We look for the pressure at which Mg2Cd2TeS3 (Pmmm) has a mean nearest-neighbour distance of 2.647 Å, within 0.007 Å. The runs use r2SCAN in VASP 6.6.1. The set of settings for which results can be obtained is limited to 0, 2, 4 and 8 GPa.

A first calculation at 0 GPa returns 2.703 Å.

The last result is too high, and pressure usually brings the atoms closer together. Accordingly, 2 GPa is tried next. It yields 2.681 Å.

The linear estimate from the last two runs is about 5.1 GPa. The next run is at the nearest setting, 4 GPa, and gives 2.661 Å.

Right direction, too short a step. The next run, at 8 GPa, gives 2.626 Å.

No setting meets the tolerance. The target 2.647 Å lies between the results for 4 GPa and 8 GPa, which are neighbours, but neither result is close enough. The closest is 4 GPa, with 2.661 Å. A straight line between the two results reaches the target at about 5.6 GPa.